The task is to find a pressure for CsCaF3 (cubic perovskite). At that pressure, the volume per atom should be 17.11 Å³, within 0.08 Å³. Calculations with PBEsol in GPAW answer this. The settings at which a calculation may be performed are restricted to 0, 2, 4 and 6 GPa.

The search begins at 0 GPa. There the value is 18.18 Å³. So far the result was too high. It is known that pressure lowers the volume per atom. That pointed to 4 GPa as the next setting. The run gave 17.06 Å³. This result is within the tolerance. In total the search used two runs. Between the runs, the value 17.11 Å³ is reached at roughly 3.82 GPa. This comes from interpolation.